### Finding the biaxial strain in the (001) plane that gives Fe2Ni5 (C2/m) a chosen volume per atom

Using SevenNet-l3i5 in SevenNet 0.13.0, we look for the biaxial strain in the (001) plane that brings the volume per atom of Fe2Ni5 (C2/m) to 11.223 Å³, within 0.020 Å³. Runs are available at 0, +1.5, +3 and +4.5 % and at no other setting, so the answer must be one of these.

We start with 0 % and obtain 10.982 Å³. So far the result is too low. We know that stretching a crystal usually gives it more volume. This points us to +3 %, and the run there gives 11.220 Å³. The result matches 11.223 Å³ within the tolerance, which ends the search.